The task is to determine the strain along [110] under uniaxial stress at which the band gap of ZnGeP2 (I-42d) reaches 1.071 eV, within 0.004 eV. This is addressed by calculations with PBEsol in GPAW 26.7.0. Calculations are available only at the following settings: 0, +1, +2 and +3 %.

The first run, at +2 %, gives 1.012 eV. This is below the target. As a single run does not show in which direction to move, a second run is made at 0 %. It gives 1.070 eV. This meets the tolerance, and the search is complete after two runs.